The minimum direct gap of 11 crystals that contain magnesium is computed candidate by candidate at the PBE level in VASP 6.6.1 until a value of 1.98 eV within 0.06 eV is obtained. Values of the volume per atom from earlier calculations are given below for all candidates.

| candidate | volume per atom (Å³) |
|---|---|
| Sr3MgPtO6 (R-3c) | 13.95 |
| Mg5TeSeS3 (Imm2) | 25.80 |
| Li2MgTa2O7 (I4/mmm) | 11.87 |
| Ba2MgB6O12 (R-3) | 12.00 |
| Mg2AsI (P3m1) | 27.27 |
| MgTe2 (Pa-3) | 29.89 |
| MgZnTe2 (R3m) | 31.99 |
| Mg4Te3S (P-4m2) | 31.15 |
| MgZn5Pb2Te8 (P3m1) | 34.01 |
| Mg4CdTe4S (Imm2) | 32.36 |
| Mg2HgTe3 (Imm2) | 35.21 |

The choice of candidates is guided by earlier results for crystals that contain magnesium, in which those with a larger volume per atom mostly show a smaller minimum direct gap.

For MgZnTe2, chosen as the starting candidate, the minimum direct gap is found to be 1.25 eV. The result lies below the target, and the next candidate is therefore Mg5TeSeS3, whose volume per atom is smaller at 25.80 Å³. A value of 1.90 eV is obtained. Since this result is too low, a crystal with a smaller volume per atom is selected next: Sr3MgPtO6, with 13.95 Å³, which gives 2.60 eV. The search was concluded without a match. Based on the results obtained and the selection rule applied, the sought crystal is expected to have a volume per atom between 13.95 Å³ and 25.80 Å³, but no untried candidate falls within this interval. The closest result, 1.90 eV, was obtained for Mg5TeSeS3.